Using HSE06 in VASP, the band gap is calculated for candidates from 14 crystals of three elements in turn until one lies within 0.2 eV of 1.0 eV. The table lists the volume per atom of each candidate, taken from earlier calculations.

| candidate | structure | volume per atom (Å³) |
|---|---|---|
| Ba2AuAs | Heusler | 31.88 |
| KGaO2 | R-3m | 12.17 |
| CaAg2S2 | P-3m1 | 20.90 |
| YInS2 | R3m | 25.93 |
| Be4Te3Se | P-4m2 | 20.93 |
| MgSiO3 | R-3 | 8.73 |
| Na2CO3 | P6_3/mcm | 10.98 |
| LaAlSe3 | R-3c | 23.70 |
| YCuO2 | R-3m | 15.33 |
| CsCaI3 | Cmcm | 45.58 |
| Cd3Se2S | P3m1 | 27.82 |
| CaPbF4 | P4/mmm | 15.59 |
| Sn4S7O | R3m | 22.30 |
| ScInS2 | R-3m | 22.77 |

The candidates are crystals of three elements. For such crystals of three elements, earlier results link a larger volume per atom with a smaller band gap in most cases. The choice relies on this link.

The first calculation, for Na2CO3, yields a band gap of 6.3 eV. To bring the value down, Ba2AuAs is calculated next, with a larger volume per atom of 31.88 Å³. It yields 0.9 eV. The value falls inside the tolerance. This is the crystal the search was for.